**Finding the right pressure for a target lattice parameter c of Ba2ZrRuO6 (P4/mmm)**

We want to find the pressure at which Ba2ZrRuO6 (P4/mmm) has a lattice parameter c of 8.152 Å, to within 0.004 Å. The calculations use r2SCAN in the unnamed plane-wave code. In this set of calculations, runs are possible at 0, 1.5, 3, 4.5 and 6 GPa and nowhere in between.

At 0 GPa, the first result is 8.222 Å. So far the result is too high. We know that pressure usually shortens the lattice parameters. That points us to 1.5 GPa, and this run gives 8.198 Å.

From a linear estimate, the target should lie near 4.4 GPa. The closest setting available is 4.5 GPa, giving 8.153 Å. This lands close enough to 8.152 Å, and we stop.